**Matching a wanted maximum zone-centre phonon frequency without LO shift within crystals of space group P6_3mc**

The goal is a maximum zone-centre phonon frequency without LO shift of 318.0 cm⁻¹, with a tolerance of 10.0 cm⁻¹. We go through 9 crystals of space group P6_3mc one at a time and calculate the maximum zone-centre phonon frequency without LO shift with rev-vdW-DF2 in VASP.

The table below collects the mean nearest-neighbour distance of the candidates from earlier calculations.

```
candidate  mean nearest-neighbour distance (Å)
WSeS                                    2.4620
SnS                                     2.7048
In2TeSe                                 2.7685
PbBr2                                   3.0575
MoSeS                                   2.4553
Al2TeSe                                 2.5656
PbCl2                                   2.9223
Ga2TeSe                                 2.5227
LaTeCl                                  3.0125
```

The choice follows a trend in earlier results for crystals of space group P6_3mc: where the mean nearest-neighbour distance is larger, the maximum zone-centre phonon frequency without LO shift is mostly lower. First, we calculate SnS and obtain 260.7 cm⁻¹. Since the value is too low, the next choice is Ga2TeSe, with a smaller mean nearest-neighbour distance of 2.5227 Å. The calculation returns 282.9 cm⁻¹. This is too low, so the next candidate has a smaller mean nearest-neighbour distance: MoSeS, at 2.4553 Å. It gives 429.6 cm⁻¹. The last two results suggest, by a linear estimate, a mean nearest-neighbour distance of about 2.5066 Å, so the next candidate is WSeS (2.4620 Å). Its result is 408.9 cm⁻¹. The search closes without a result after four runs. To reach 318.0 cm⁻¹, the crystal needs mean nearest-neighbour distance between 2.4620 Å and 2.5227 Å, according to the results so far and the search rule. The untried candidates all fall outside that range. Of the computed crystals, Ga2TeSe gives the closest value, 282.9 cm⁻¹.